### Si2N2O (Cmc2_1): setting maximum zone-centre phonon frequency without LO shift by biaxial strain in the (001) plane

This search looks for the biaxial strain in the (001) plane at which the maximum zone-centre phonon frequency without LO shift of Si2N2O (Cmc2_1) comes to 1020 cm⁻¹, to within 3 cm⁻¹. PBEsol calculations, run in VASP 6.6.1. We can compute at 0, +1, +2 and +3 %, and at no setting in between.

The starting run, at 0 %, yields 1059 cm⁻¹. Starting at an end of the range gave a value that was too high. That leaves settings on one side only. The next run uses +1 % and gives 1042 cm⁻¹. The last two runs put the target at about +2.3 % on a straight line. The closest setting, +2 %, gives 1020 cm⁻¹. Close enough to the target of 1020 cm⁻¹. Search finished.

Below is each run from this entry, listed in the order it was made.

| strain (%) | max. phonon at Γ, no LO shift (cm⁻¹) |
|---|---|
| 0 | 1059 |
| 1 | 1042 |
| 2 | 1020 |